The aim was to find the strain along [100] under uniaxial stress at which the density of Y3Sc4GaN8 (Pmmm) reached 5.34 g/cm³, within 0.01 g/cm³. This was answered with PBEsol calculations in the unnamed code. Runs were possible only at the following settings: -2, -1, 0, +1 and +2 %.

At -1 %, the first run gave 5.37 g/cm³.

So far the value had been too high. It is known that stretching a crystal usually lowers its density. On that basis +1 % was chosen next, and it gave 5.31 g/cm³.

From the last two runs, a linear estimate pointed to about 0.0 %. At 0 %, the nearest setting available, the result was 5.34 g/cm³.

This was close enough to 5.34 g/cm³, and the search was closed after three runs.